# Search over strain along [0001] under uniaxial stress for a chosen volume per atom of K10IN3 (P-6m2)

PBEsol calculations in VASP are used to find the strain along [0001] under uniaxial stress at which K10IN3 (P-6m2) has a volume per atom of 37.1 Å³, to within 0.1 Å³. Only the settings 0, +1.2, +2.4 and +3.6 % are open for runs.

At +1.2 % the calculation gives 36.5 Å³.
Current value: too low. It is known that stretching a crystal usually gives it more volume. This points to +3.6 % as the next setting, and it gives 37.0 Å³.
This is within the tolerance, so the search ends.